Which of 16 crystals that contain aluminium has a formation energy of −3.521 eV/atom, within 0.080 eV/atom? The formation energy is calculated with r2SCAN in the unnamed plane-wave code, one candidate at a time.

The table below gives the known mean atomic mass of each candidate.

| candidate | structure | mean atomic mass (u) |
|---|---|---|
| ScAl2 | cubic Laves | 33 |
| Al8Cu2AgAu | C222 | 54 |
| AlCo2O4 | spinel | 30 |
| Al4GaSb5 | I-4 | 79 |
| AlCuPt2 | P4/mmm | 120 |
| YScAl2O6 | R32 | 28 |
| La2AlGaNi8 | P-6m2 | 70 |
| AlGa2Ag3S6 | P31m | 57 |
| Al5InSbAs3P2 | P1 | 55 |
| Ti6AlInC2 | P4/mmm | 45 |
| AlIn5N6 | P31m | 57 |
| AlSbO3 | cubic perovskite | 39 |
| Nb3AlRu8 | R3m | 93 |
| AlCu7 | Fm-3m | 59 |
| Ti3Al2Mo3C4 | P-3m1 | 44 |
| Al5Ru | Pmmm | 39 |

As a guide, earlier data on crystals that contain aluminium show that the formation energy is mostly higher for those whose mean atomic mass is higher. The calculation for Al5Ru, chosen first, gives a formation energy of −0.272 eV/atom. Since the value exceeds the target, a crystal with a lower mean atomic mass is chosen next. This is YScAl2O6, at 28 u, which gives −3.537 eV/atom. The search ends here, since this crystal meets the target within the tolerance.